# Finding the strain along [100] under uniaxial stress that gives TiNbMo2 (Imm2) a target mean nearest-neighbour distance

The aim is to find the strain along [100] under uniaxial stress that brings the mean nearest-neighbour distance of TiNbMo2 (Imm2) to 2.7075 Å, within 0.0005 Å. Each run is an r2SCAN calculation in VASP. For reference, the available settings are -1.6, -0.8, 0, +0.8 and +1.6 %, and no others.

At 0 %, the first calculation yields 2.7096 Å. It is known that stretching a crystal usually moves its atoms apart. With the current value too high, the next setting to try is -1.6 %, which yields 2.7061 Å. A straight line through the last two runs reaches the target at about -0.96 %. The nearest available setting is -0.8 %, which gives 2.7078 Å. With this, the target of 2.7075 Å is reached within the tolerance, and no further runs are needed.